**Using the pressure to bring the lattice parameter a of ZnCdO2 (P3m1) to a chosen value**

What we set out to find was the pressure that brought the lattice parameter a of ZnCdO2 (P3m1) to 3.2669 Å within 0.0100 Å, using PBEsol calculations in VASP 6.6.1. Only the settings 0, 5, 10 and 20 GPa are admissible for the calculations.

Our first try was at 5 GPa, which came out at 3.3221 Å. At this point the value was too high. We knew that pressure usually shortens the lattice parameters, so we moved to 10 GPa, which gave 3.2700 Å. That landed within the tolerance, which ended the search.